Using VASP at the PBEsol level, I search for the biaxial strain in the (010) plane that brings the volume per atom of Al2GaP3 (C222) to 20.136 Å³, with a tolerance of 0.030 Å³. For this question I was limited to -3, -2, -1 and 0 %.

A first calculation at 0 % results in 20.352 Å³. At this point my result was too high. It is known that stretching a crystal usually gives it more volume, so the next setting I chose was −1 %, and it yielded 20.142 Å³. This is close enough to 20.136 Å³ to meet the tolerance, and I stopped there.